# Finding the biaxial strain in the (100) plane at which ZrCu (Cmcm) reaches a target mean nearest-neighbour distance

The mean nearest-neighbour distance of ZrCu (Cmcm) depends on the biaxial strain in the (100) plane. Using PET-OMat-S in UPET 0.3.1, we search for the setting that brings it to 2.7150 Å, within 0.0040 Å. Each run must use one of the following settings: -3, -1.5, 0, +1.5 and +3 %.

The run at 0 % serves as a starting point and gives 2.6674 Å. The value obtained so far is too low. Since stretching a crystal usually moves its atoms apart, the next run uses +3 %, which gives 2.7153 Å. This result lies within the tolerance of the target, and the search ends here. By interpolation, the setting giving exactly 2.7150 Å is about +2.98 %.